# Search among crystals that contain beryllium for a prescribed Young's modulus

Among 11 crystals that contain beryllium, a crystal with a Young's modulus of 156.5 GPa, within 10.0 GPa, was sought. The Young's modulus was calculated for one candidate at a time with PBE in Quantum ESPRESSO 7.5.

For each candidate, the mean nearest-neighbour distance is available from earlier calculations and is given in the following table.

```
candidate    structure  mean nearest-neighbour distance (Å)
BeCdSi2P4          I-4                               2.2749
BePd         CsCl type                               2.4512
TiBeCo2        Heusler                               2.4180
Be5Pd            F-43m                               2.2350
BeO           wurtzite                               1.6568
BeS           wurtzite                               2.1099
BeSe          wurtzite                               2.2401
BeSe       zinc blende                               2.2400
Be5Pt            F-43m                               2.2269
BeTe          wurtzite                               2.4502
BeAlNi2        Heusler                               2.4011
```

Among crystals that contain beryllium, a larger mean nearest-neighbour distance has mostly gone with a lower Young's modulus in earlier results, and the selection was made accordingly.

The first candidate is BeO, with a Young's modulus of 370.7 GPa. This is above the target, so a crystal with a larger mean nearest-neighbour distance was chosen next: BeS, whose mean nearest-neighbour distance is 2.1099 Å. It gives 159.0 GPa. For BeS, the calculated value of 159.0 GPa meets the target, and the search ends after two runs.